**Finding a target electronic permittivity among crystals of three elements**

The task is to find, among 12 crystals of three elements, one with an electronic permittivity of 2.6, to within 0.1. Each candidate is calculated separately with PBE in VASP 6.6.1. Previous calculations provide the minimum direct gap of each candidate. They are listed in the table below.

| candidate | minimum direct gap (eV) |
|---|---|
| PbBrCl (P4/nmm) | 2.9 |
| Sr3CdF8 (Pm-3m) | 4.8 |
| Ba2SrO3 (P-3m1) | 2.4 |
| Li8TiO6 (R-3) | 3.5 |
| Na3CuI4 (P-43m) | 2.1 |
| ScAl2N3 (Cmc2_1) | 3.0 |
| Cs4I3Br (Im-3m) | 3.7 |
| Mg3ZnS4 (Cm) | 2.8 |
| CaTiO3 (I4/mcm) | 2.3 |
| Ba3PbF8 (Pm-3m) | 5.8 |
| Li2ClF (P4/mmm) | 6.6 |
| TiSnO4 (I-4m2) | 2.6 |

For crystals of three elements, previous results suggest a simple guide: where the minimum direct gap is larger, the electronic permittivity is mostly lower. The candidates are picked with this in mind. The search starts with CaTiO3, which gives 6.3. Because this is too high, we try Li2ClF, which has a larger minimum direct gap (6.6 eV), and obtain 2.5. The search ends with this crystal, after two runs.